**Which of the crystals that contain phosphorus meets a target minimum direct gap**

The task is to find which of 15 crystals that contain phosphorus has a minimum direct gap of 0.655 eV, to within 0.090 eV. Calculations with PBE in Quantum ESPRESSO give the minimum direct gap of one candidate at a time. Earlier calculations give the formation energy of each candidate, as the table below lists.

| candidate | formation energy (eV/atom) |
|---|---|
| Mg2PBr (P3m1) | -0.9875 |
| GaAlP2 (Pmc2_1) | -0.5245 |
| AlGaPN (Pmc2_1) | -0.5515 |
| Ga5As4P (R3m) | -0.3579 |
| Al3Ga2As2P3 (R3m) | -0.4977 |
| Ba3CdP2O (P4/mmm) | -1.2269 |
| K2Zn3P2I2 (Ima2) | -0.6509 |
| AlIn3P4 (R3m) | -0.3167 |
| Ba2SbPO6 (Fm-3m) | -2.0283 |
| K3GaP2 (C2/c) | -0.3937 |
| RuP2 (Pnnm) | -0.6341 |
| Ga4B3P7 (Cm) | -0.2544 |
| GaIn2AsP2 (P3m1) | -0.2784 |
| Ga5AsP4 (Cm) | -0.4113 |
| AlGa3Sb2P2 (Amm2) | -0.2482 |

The search draws on a trend among crystals that contain phosphorus: in earlier results, those with a higher formation energy mostly show a smaller minimum direct gap.

The first candidate is K3GaP2, and its minimum direct gap is 1.432 eV.

Too high, so we pick a crystal with a higher formation energy. The choice is AlGa3Sb2P2, at -0.2482 eV/atom, which gives 0.146 eV.

The linear estimate from the two latest results points to a formation energy near -0.3058 eV/atom. The closest remaining candidate is AlIn3P4, at -0.3167 eV/atom, which yields 0.867 eV.

That is too high, so the next candidate has a higher formation energy: Ga4B3P7, at -0.2544 eV/atom. It gives 0.715 eV.

The search therefore ends with this crystal, after four runs.